**Search over shear strain between [001] and [110] for a target maximum zone-centre phonon frequency without LO shift of IrRu (P4/mmm)**

Search over shear strain between [001] and [110] for IrRu (P4/mmm). Target maximum zone-centre phonon frequency without LO shift: 152.40 cm⁻¹ within 1.00 cm⁻¹. Each run is a MACE-MPA-0 calculation in MACE. Calculations can be done for 0, +0.75, +1.5 and +2.25 % and for no other settings.

Run 1, at 0 %: 139.02 cm⁻¹. Run one was at an extreme setting. The value was below the target. Only one direction is left to search. +0.75 % was tried next. Result: 145.81 cm⁻¹. A straight line through the last two runs reaches the target at about +1.48 %. The nearest available setting is +1.5 %. It gives 152.87 cm⁻¹. The target was 152.40 cm⁻¹. This result is within the tolerance. No further runs are needed.